The aim is to find the biaxial strain in the (001) plane at which the volume per atom of MnH2O2 (C2/m) reaches 8.44 Å³, within 0.02 Å³. This is determined by calculations with rev-vdW-DF2 in VASP 6.6.1. Results may be obtained at -3, -2, -1 and 0 %, but not at intermediate or other settings.

The search begins at 0 %, where the result is 8.78 Å³. At this stage the result was too high. It is known that stretching a crystal usually gives it more volume. Accordingly, the search moved to -2 %, where the calculated value was 8.56 Å³. Drawing a straight line through the two latest results gives about -3.1 % for the target. The run is made at -3 %, the nearest available setting, and yields 8.45 Å³. This satisfies the tolerance. In total the search comprised three runs.